## Finding a target maximum atomic spin moment among crystals of four elements

Among 13 crystals of four elements, we look for a maximum atomic spin moment of 3.3 μB. A deviation of up to 0.1 μB is accepted. Candidates are calculated one by one with TPSS, using VASP 6.6.1. These calculations start from structures relaxed with PBEsol.

Earlier calculations give the density of states near the Fermi level of each candidate:

| candidate | DOS within 0.2 eV of the Fermi level (states/eV per atom) |
|---|---|
| CrAl2FeGe2 (P-4m2) | 0.4 |
| MnFe2Ni2Pt3 (Pmmm) | 0.8 |
| CoRuBi2O6 (C2/m) | 0.3 |
| Sr2TiCoO6 (P4/mmm) | 0.4 |
| Al4CoCu2Ir (P4mm) | 0.2 |
| Ba2TiRuO6 (P4/mmm) | 0.3 |
| Co3Ni3CuPt (P-4m2) | 1.0 |
| Co2Ni2SiGe (P3m1) | 0.7 |
| MnCoNiPt (Pmm2) | 0.9 |
| La2AlFeO6 (R-3) | 0.5 |
| Fe2Ni2Pt3Ir (Pmmm) | 0.7 |
| MnFeNi3Pd3 (P-4m2) | 0.7 |
| Fe2Ni2CuPt3 (Pmmm) | 0.8 |

In crystals of four elements, density of states near the Fermi level and maximum atomic spin moment mostly rise together: a higher density of states near the Fermi level goes with a larger maximum atomic spin moment. Earlier results show this, and we use it here.

First candidate: Fe2Ni2CuPt3. Result: 3.1 μB. Below the target. Next candidate: MnCoNiPt, with a higher density of states near the Fermi level of 0.9 states/eV per atom. Result: 3.3 μB. This crystal meets the target of 3.3 μB. The search ends after two runs.